For ScTi3C4 (Cmmm), the question is which biaxial strain in the (010) plane brings the in-plane stress to 8.838 GPa, within 2.000 GPa. Runs with PBEsol in VASP settle it. We are restricted to the settings -3, -1.5, +1.5 and +3 %, since these are the only ones for which calculations can be run.

A first calculation at -3 % yields -19.768 GPa. The value so far is too low. Since more stretching needs more tensile stress, the next setting lies on the side that corrects this, and it is -1.5 %. It gives -9.028 GPa. Drawing a straight line through the last two results, we expect the target at about +1.0 %. The closest setting we can use is +1.5 %. It gives 7.504 GPa. This lies within the tolerance of the target, so the search ends after three runs.

Taken together, the runs just described form the sequence shown in the table below.

```
strain (%)  in-plane stress (GPa)
-3                        -19.768
-1.5                       -9.028
1.5                         7.504
```